### Mean nearest-neighbour distance of NiAs (NiAs type) as a function of pressure

Target for NiAs (NiAs type): mean nearest-neighbour distance of 2.406 Å, tolerance 0.002 Å. The setting varied is pressure. Calculations use r2SCAN in VASP 6.6.1. The available settings are 0, 2, 4 and 8 GPa, and no others can be run.

The first calculation, at 0 GPa, returns 2.428 Å.

Current result: too high. Because pressure usually brings the atoms closer together, 4 GPa is the setting to try next. The run gives 2.407 Å. This result is close enough to 2.406 Å, and the search ends.